Which strain along [110] under uniaxial stress gives C (diamond) a volume per atom of 5.59 Å³, within 0.01 Å³, is determined here by calculations with Tersoff in LAMMPS. Runs could be performed at -1.5, -1, -0.5 and 0 % and at no other settings.

To begin with, a run at -1 % gives 5.61 Å³. The value so far was too high. Since stretching a crystal usually gives it more volume, the next run moved to -1.5 %, which gave 5.59 Å³. That result is within the tolerance, and no further runs were needed.